At what thickness of a hydrogen-capped film with (110) faces does the electron affinity of SnC (zinc blende) reach 2.5 eV, within 0.1 eV? To be settled by HSE06@PBE calculations in GPAW. The crystal structures used here come from relaxations done with PBE. Possible settings for the runs: 3.6, 5.4, 7.2 and 9 Å only.

First run at 7.2 Å: 2.2 eV. Result below target, direction not yet known. A further run at 9 Å gives 2.5 eV. That meets the target of 2.5 eV within tolerance. No further runs needed.